## Finding the number of layers that sets the electron affinity of PtS2 (CdI2 type)

At which number of layers does the electron affinity of PtS2 (CdI2 type) reach 4.607 eV, within 0.030 eV? HSE06@PBE calculations in GPAW are used to find out. Crystal structures were taken from earlier rev-vdW-DF2 relaxations. Runs are available only at 1, 2, 3 and 4 layers.

The search starts at 3 layers, where the value is 4.778 eV.

The value exceeds the target. With a single point the direction is unknown, so the next run is at 4 layers, giving 4.870 eV.

That moved away from the target. The search turns to the other side, at 2 layers, giving 4.619 eV.

This is within the tolerance, and the search ends.